Task: find which of 12 crystals that contain niobium has a formation energy of -1.3659 eV/atom, within 0.0700 eV/atom. Formation energy calculated one candidate at a time with PET-MAD-S 1.6 in UPET 0.3.1. Candidates with their mean nearest-neighbour distance, as calculated before:

| candidate | structure | mean nearest-neighbour distance (Å) |
|---|---|---|
| Nb3Mo | Fm-3m | 2.831 |
| HfNbN2 | Pmm2 | 2.257 |
| ZrTi2Nb2N5 | R3m | 2.177 |
| TaNbBi2 | Imm2 | 2.866 |
| YNbSN2 | P-6m2 | 2.203 |
| NbSiC2 | P6_3mc | 1.959 |
| TaNb3C4 | Pm-3m | 2.243 |
| NbAl3Cu3Mo | Pm | 2.618 |
| Nb12Bi3Sb | Fm-3 | 2.731 |
| HfNbSiC | R3m | 2.346 |
| HfNb3N4 | R-3m | 2.214 |
| Zr2HfNb2N5 | Cm | 2.207 |

For crystals that contain niobium, earlier results give a trend: where the mean nearest-neighbour distance is larger, the formation energy is mostly higher. The choice of candidates follows this.

1. Run 1, Nb3Mo: formation energy -0.0331 eV/atom.
2. Above target, so smaller mean nearest-neighbour distance next: HfNbSiC, mean nearest-neighbour distance 2.346 Å, gives -0.6735 eV/atom.
3. Too high, so the search moves to a smaller mean nearest-neighbour distance. ZrTi2Nb2N5, with 2.177 Å, gives -1.6215 eV/atom.
4. Linear estimate puts the mean nearest-neighbour distance at about 2.223 Å, so HfNb3N4 (2.214 Å) is next. It gives -1.3372 eV/atom.

That meets the target of -1.3659 eV/atom, so this crystal is the one looked for. Stopped after four runs.